### How I found the biaxial strain in its plane for a chosen film height in Sb2Te3 (single layer)

I searched for the biaxial strain in its plane at which the film height of Sb2Te3 (single layer) comes to 7.544 Å, with a tolerance of 0.010 Å, running PBE in GPAW. Keep in mind that I can only compute at -2, -1, 0, +1 and +2 %.

My first run was at +1 %, which gives 7.331 Å. That is too low, and one run doesn't tell me which way to go, so I made a second run at −1 %. It gives 7.472 Å.

A straight line through the last two runs reaches the target at about −2.0 %. The nearest setting I can use is −2 %, which gives 7.544 Å. That is within the tolerance, so I stopped there.